**Search over pressure for the target lattice parameter a of P (R-3m)**

The task is to determine the pressure that brings the lattice parameter a of P (R-3m) to 7.44 Å within 0.06 Å. All runs use HSE06+D3 in VASP 6.6.1. Only the settings 0, 2, 4 and 6 GPa can be run.

Starting at 0 GPa, the calculation gives 8.41 Å.

Status: too high. Because pressure usually shortens the lattice parameters, the search moves to 4 GPa, which yields 7.46 Å. The result meets the target of 7.44 Å within tolerance. The search ends after two runs.